# The pressure at which YSe (rock salt) attains a prescribed Fermi velocity

This search seeks the pressure for which the Fermi velocity of YSe (rock salt) equals 8.697 ×10⁵ m/s within 0.020 ×10⁵ m/s. All runs are PBEsol calculations in VASP 6.6.1. Only the settings 0, 1, 2, 3 and 4 GPa are available for calculation.

At 0 GPa, the first run yields 8.501 ×10⁵ m/s.

A value that is too low at the end of the range leaves only one direction open. This was the case for the first run. The next run used 2 GPa. The calculation gave 8.704 ×10⁵ m/s.

This is within the tolerance. The search is complete.

Interpolation between the runs puts exactly 8.697 ×10⁵ m/s at about 1.93 GPa.